We looked for the biaxial strain in the (11-20) plane that brings the volume per atom of Se (P3_221) to 24.599 Å³, with a tolerance of 0.050 Å³, using PBE+D3(BJ) in GPAW. The runs were limited to -2, -1, 0, +1 and +2 %, so no other settings were available to us.

We started at 0 % and got 24.194 Å³.

Our current value is too low. From physics we expect that stretching a crystal usually gives it more volume. Following that, we chose +2 %, and it gave 24.707 Å³.

The runs at 0 % and +2 % enclose the target. At +1 %, between them, the result is 24.443 Å³.

So the search ends without a match. The results for the neighbouring settings +1 % and +2 % bracket 24.599 Å³, but both are outside the tolerance. We report +2 %, which is closest with 24.707 Å³. A straight-line estimate between the two gives about +1.6 %.